# Screening crystals of three elements by density

Among 13 crystals of three elements, the one with a density of 6.091 g/cm³, within 0.100 g/cm³, is sought. The density is calculated for one candidate at a time, with rVV10 in VASP. For each candidate, the mean atomic mass is known in advance. The values are as follows.

```json
[
  {"candidate": "GePbSe2", "structure": "R3m", "mean atomic mass (u)": 109.4},
  {"candidate": "PdSe2O5", "structure": "C2/c", "mean atomic mass (u)": 43.0},
  {"candidate": "Mn2PCl", "structure": "P3m1", "mean atomic mass (u)": 44.1},
  {"candidate": "TiClO", "structure": "Pmmn", "mean atomic mass (u)": 33.1},
  {"candidate": "Ga2PN", "structure": "P3m1", "mean atomic mass (u)": 46.1},
  {"candidate": "Mo4Te7Se", "structure": "P3m1", "mean atomic mass (u)": 113.0},
  {"candidate": "ZrTiSe4", "structure": "P2/m", "mean atomic mass (u)": 75.8},
  {"candidate": "MgHfO3", "structure": "I4/mcm", "mean atomic mass (u)": 50.2},
  {"candidate": "Ni2IrSi6", "structure": "P-3m1", "mean atomic mass (u)": 53.1},
  {"candidate": "AlB2Sb3", "structure": "P3m1", "mean atomic mass (u)": 69.0},
  {"candidate": "WMoSe4", "structure": "Pmma", "mean atomic mass (u)": 99.3},
  {"candidate": "WMoO6", "structure": "Amm2", "mean atomic mass (u)": 47.0},
  {"candidate": "HfVSe4", "structure": "P-3m1", "mean atomic mass (u)": 90.9}
]
```

Among crystals of three elements, a higher mean atomic mass has mostly been found together with a higher density. The choice of candidates is guided by this. The first candidate is MgHfO3. Its density comes out as 6.643 g/cm³. Too high a value is found. Next comes PdSe2O5, whose mean atomic mass is lower, at 43.0 u. The result is 4.852 g/cm³. The target is placed at a mean atomic mass of about 48.0 u by a straight line. The nearest candidate left is WMoO6, with 47.0 u. It gives 6.080 g/cm³. The target of 6.091 g/cm³ is met by this crystal. The search stops here.